# Picking one of the films that contain boron by its electron affinity

The task is to pick out, from 11 films that contain boron, a crystal whose electron affinity is 3.1 eV within 0.1 eV. Each candidate is calculated in turn with HSE06@PBE, using GPAW. I should mention that the geometries were relaxed with r2SCAN before these calculations were done. For reference, these are the band gaps of the candidates, known from earlier calculations:

```
candidate        crystal structure    film  band gap (eV)
AlGaBAs3(11-20)               P3m1   5.8 Å          0.924
BP(10-10)                 wurtzite  13.8 Å          1.251
GaB2N3(100)                   Imm2   5.4 Å          3.639
RbBSe3(001)                 P2_1/c  11.9 Å          2.545
Al2B3As5(100)                   C2  12.4 Å          1.423
LiBO2(010)                  P2_1/c   4.4 Å          7.071
LiBC(11-20)               P6_3/mmc   6.9 Å          1.726
TlBS3(010)                  P2_1/c   5.9 Å          3.091
B2PN(11-20)                    R3m   8.6 Å          1.192
BSbO4(110)                I4_1/amd   4.4 Å          3.243
AlBN2(010)                      Cm   5.3 Å          3.214
```

Earlier results for films that contain boron show that those with a larger band gap mostly have a smaller electron affinity, so I used that to guide the choice. The first calculation, for Al2B3As5(100), gave 3.5 eV. The value is too high, so the next choice was RbBSe3(001), whose band gap is larger at 2.545 eV. It came out at 2.8 eV. From the two latest results, a straight line suggests a band gap of roughly 2.064 eV. Among the remaining candidates, LiBC(11-20) is closest with 1.726 eV. Its result was 3.0 eV. That matches the target of 3.1 eV within the tolerance, so this is the crystal I was looking for. It took three runs to find it.